## The biaxial strain in the (001) plane at which ZrNiSn (half-Heusler) reaches the wanted volume per atom

To find the biaxial strain in the (001) plane at which ZrNiSn (half-Heusler) has a volume per atom of 18.77 Å³ (within 0.06 Å³), I did a series of PET-MAD-S 1.6 runs with UPET 0.3.1. The set-up only allows runs at -2, -1, 0, +1 and +2 %, so I can't check any intermediate values.

The first run, at 0 %, gave 19.05 Å³.
So far the value had come out too high. As stretching a crystal usually gives it more volume, the sensible next step was -1 %, and that run gave 18.77 Å³.
That falls within the tolerance, so no further runs were needed.